**Which of the crystals of space group C2 has the wanted band gap**

Calculations with WC in GPAW are used to search 14 crystals of space group C2. The target is a band gap of 2.2 eV, with a tolerance of 0.2 eV. One candidate is calculated at a time. The geometries were not relaxed with the same method. They had been relaxed with r2SCAN in advance. Each candidate is listed with its mean atomic mass, which is known beforehand.

```
candidate    mean atomic mass (u)
Li2TaNbO6                   38.37
Ge3SnS8                     49.42
TaNb3P4                     72.95
Zr3Si3N8                    33.57
Al3GaCd2S8                  45.14
Li4HfCO6                    26.19
ZrTiSi2Ge2                  56.75
Ti5NbC2N2                   38.43
Hf3Si3N8                    52.27
In3As2P                     87.55
AlGaCdTe2S2                 75.49
Si4GeSnO12                  27.54
AlInCdTe2S2                 81.93
ZrTi5C2N2                   38.26
```

Among crystals of space group C2, a higher mean atomic mass mostly goes with a smaller band gap. We use this to guide the search.

First, Si4GeSnO12 is calculated. Its band gap is 3.8 eV. The value is too high. A higher mean atomic mass is called for, so Ge3SnS8 comes next (49.42 u). The result is 2.2 eV. This crystal meets the requirement, and the search ends.